Searching among crystals of space group C2 for a chosen density

Among 8 crystals of space group C2, is there one whose density comes to 8.21 g/cm³, within 0.20 g/cm³? The density of each candidate is worked out in turn, using PBE+D3(BJ) in VASP. The candidates and their known values of mean atomic mass are these:

```
candidate   mean atomic mass (u)
AlB5Sb3N3                   40.7
Mg10AlBi                    39.9
Hg3SeS2                    124.1
KCuH2O2                     22.8
GaB5Sb3N3                   44.3
TeSe2                       95.2
ZrTa2PtSe8                 106.7
InB5Sb3N3                   48.0
```

For crystals of space group C2, past results indicate that the mean atomic mass and the density tend to rise together. A higher mean atomic mass therefore points to a higher density, which informs the next choice.

1. The search opens with TeSe2, and the result is 5.99 g/cm³.
2. The last result is too low. Going to a higher mean atomic mass means Hg3SeS2, with 124.1 u, and its result is 8.40 g/cm³.

With that result, the search has found its crystal, after two runs.